### Finding the thickness of a film with (100) faces that gives BaSeS3 (P2_1/m) a set electron affinity

At which thickness of a film with (100) faces does the electron affinity of BaSeS3 (P2_1/m) reach 3.690 eV, within 0.004 eV? PBEsol calculations in VASP 6.6.1 answer this. The available settings are 5.4, 10.9, 16.3 and 21.7 Å, and no others.

We start at 16.3 Å and obtain 3.699 eV. That is too high, and one run does not show which way to go, so a second run follows at 21.7 Å: 3.756 eV. The value moved away from the target, so we turn around and try 10.9 Å, which gives 3.690 eV. The result is close enough to 3.690 eV, and the search ends here.

Table of the runs described above, in the order made:

| thickness (Å) | electron affinity (eV) |
|---|---|
| 16.3 | 3.699 |
| 21.7 | 3.756 |
| 10.9 | 3.690 |